Using LAK in VASP, I looked for the pressure at which the minimum direct gap of CaMgSO (R3m) equals 3.235 eV to within 0.009 eV. I used crystal structures that had already been relaxed with PBEsol. I could only run the calculations at 0, 2.5, 5 and 7.5 GPa, so the answer has to come from those settings.

I started at 0 GPa and got 3.170 eV. Because I had started at an extreme setting and fallen short, there was only one direction left to go. I moved to 5 GPa and obtained 3.298 eV. By a straight line through the last two points, the target should lie around 2.5 GPa. At 2.5 GPa, the nearest setting, the result is 3.237 eV. That is close enough to the target of 3.235 eV, so the search ends after three runs.